### Finding the strain along [100] under uniaxial stress that gives Pb7Bi4Se13 (C2/m) a target transverse strain

At which strain along [100] under uniaxial stress does the transverse strain of Pb7Bi4Se13 (C2/m) reach 0.17 %, within 0.04 %? I answer this with PET-OMAD-S calculations in UPET. My calculations cover -1, -0.5, +0.5 and +1 % and nothing else.

I start at +1 %, which gives -0.38 %. So far the result is too low, and a crystal that is stretched in one direction usually shrinks across it. I therefore tried -0.5 % next and got 0.18 %. With this, the search is done. The result is within the tolerance, and it took two runs. Between the runs, interpolation gives about -0.473 % for exactly 0.17 %.